Target: an in-plane stress of 1.04 GPa for MgPb2Se3 (P-3m1), within 0.20 GPa. Variable: biaxial strain in the (0001) plane. Method: PBEsol in VASP. Runs are possible only at the following settings: -2.4, -1.2, +1.2 and +2.4 %.

Run 1 is made at -2.4 %. Result: -2.10 GPa. The current value is too low. Since more stretching needs more tensile stress, the next run moves to +1.2 %, which gives 0.95 GPa. This meets the target of 1.04 GPa within the tolerance, and the search is complete after two runs.